# Which of the crystals of space group Pmm2 reaches the wanted Debye temperature

Which of 12 crystals of space group Pmm2 has a Debye temperature of 611.3 K, within 10.0 K? The Debye temperature is calculated with PET-OMat-S in UPET 0.3.1, one candidate at a time.

Previous calculations provide the mean nearest-neighbour distance for all candidates:

```
candidate    mean nearest-neighbour distance (Å)
Zr3HfC2N2                                 2.2963
CoAg2Au                                   2.8048
LuHfNbAl                                  3.0129
Al6Sb3As2P                                2.5185
NiCuAuPt                                  2.6462
Cu3TeSe                                   2.5152
TiNbSi2                                   2.6082
NiCu2Ag3Sn2                               2.7325
Cu12Sn3Sb                                 2.6244
NiCu2Ag                                   2.5640
GaCu6Sb                                   2.5995
TiTaSi2                                   2.6101
```

The search relies on a trend seen in earlier results for crystals of space group Pmm2. Those with a larger mean nearest-neighbour distance mostly have a lower Debye temperature.

The first calculation, for TiTaSi2, gives 333.9 K. Too low. The search moves to a smaller mean nearest-neighbour distance and takes Zr3HfC2N2 (2.2963 Å). Its result is 612.3 K. The result meets the target value 611.3 K. This crystal is the one sought, found after two runs.